I sought the pressure at which the lattice parameter a of Ga3PN2 (P6_3mc) comes to 3.360 Å with a tolerance of 0.003 Å, running PBEsol calculations in Quantum ESPRESSO 7.5 at several settings. Calculations are available only at the following settings: 0, 1.5, 3 and 6 GPa.

The run at 1.5 GPa, with which I began, gives 3.371 Å. The value so far is too high. Since pressure usually shortens the lattice parameters, I move to 6 GPa, which gives 3.334 Å. On a linear estimate from the last two runs, the target lies at about 2.8 GPa. The next run was therefore at 3 GPa, which is as close as the settings allow, and it gives 3.358 Å. That is close enough to 3.360 Å, and the search is complete.